The aim here is to find the share of Al replaced by Sc for which AlBN2 (P3m1) has a lattice parameter c of 4.858 Å, to within 0.020 Å. Calculations were carried out with SIESTA at the PBEsol level. Runs are available at 0, 33.3, 66.7 and 100 % and at no other settings.

The initial setting of 0 % results in 4.680 Å. An undershoot at the very first run, which used the outermost setting, leaves a single direction open. Moving one step in that direction, to 66.7 %, gives 4.861 Å. This meets the target within the tolerance, and the search is therefore complete.